Finding the pressure at which V2MoS6 (P4_2/mnm) reaches a target lattice parameter a

The question here is the pressure at which the lattice parameter a of V2MoS6 (P4_2/mnm) comes to 5.6600 Å, within 0.0090 Å. It is answered by calculations with r2SCAN in VASP. Calculations can be done at 0, 5, 10 and 15 GPa and at no other setting.

A first calculation at 0 GPa yields 5.7368 Å. It is known that pressure usually shortens the lattice parameters. With the current value too high, the search continues at 5 GPa, which yields 5.6657 Å. With this value the target of 5.6600 Å is met, and no further run is needed.